The task is to find, among 12 crystals of three elements, one with a maximum zone-centre phonon frequency without LO shift of 146.91 cm⁻¹ ± 20.00 cm⁻¹. Candidates are calculated one by one with SevenNet-0 in SevenNet 0.13.0. The mean nearest-neighbour distance of each candidate is known from earlier calculations. The table lists it.

```
candidate	structure	mean nearest-neighbour distance (Å)
VWN2	Imm2	2.102
Co3Cu4Pt	P3m1	2.515
Mg6CdSn	P4/mmm	3.137
Ag3IBr2	P-3m1	2.964
LuPtBi	P4_2/mmc	2.913
Ni4Si3Ge	R3	2.387
Al3P2N	P3m1	2.128
Zr4NbN5	Immm	2.274
NiAg2Pt	P3m1	2.676
Ti3VO8	C2/m	1.959
TaNb3S8	P2/m	2.401
PtRuO4	Cmmm	1.979
```

Earlier results on crystals of three elements give a trend. Where the mean nearest-neighbour distance is larger, the maximum zone-centre phonon frequency without LO shift is mostly lower. The choice of candidate follows it.

Ni4Si3Ge goes first and gives 343.99 cm⁻¹. Since this exceeds the target, the search moves to a larger mean nearest-neighbour distance. LuPtBi has 2.913 Å and gives 134.40 cm⁻¹. This crystal is the one sought. No further candidates need checking.